**Choosing the biaxial strain in the (0001) plane for a set Fermi velocity in CoAg (P3m1)**

The task is to find the biaxial strain in the (0001) plane at which CoAg (P3m1) has a Fermi velocity of 4.593 ×10⁵ m/s, within 0.010 ×10⁵ m/s. The calculations use optB88-vdW in VASP 6.6.1. The structures were not relaxed with the method used here. They were relaxed with PBEsol first. The available settings are limited to -1.5, -1, -0.5 and 0 %.

A first calculation at 0 % yields 4.514 ×10⁵ m/s. The first run used a setting at one end of the range. Its value was too low. Only settings on one side remain. The next run uses -1 %. It gives 4.653 ×10⁵ m/s. By a straight line through the last two results, the target lies at about -0.57 %. The nearest setting available is -0.5 %. There the result is 4.588 ×10⁵ m/s. This lies within the tolerance. The search ends after three runs.